**Finding the biaxial strain in the (001) plane that sets the band gap of Sc2GaInS6 (Cm)**

The target is a band gap of 1.484 eV for Sc2GaInS6 (Cm), with a tolerance of 0.005 eV. The biaxial strain in the (001) plane is varied, and each setting is calculated with PBE in GPAW. All structures come from an earlier relaxation with PBEsol. Only the values -2, -1, 0, +1 and +2 % can be sampled in the calculations.

The starting point is −1 %. It gives 1.420 eV. Too low so far. To find the direction, a second run is made at +1 %, giving 1.486 eV.

This result lies close enough to the target of 1.484 eV. The search stops after two runs. Between the runs, an interpolation puts the exact value of 1.484 eV at about +0.94 %.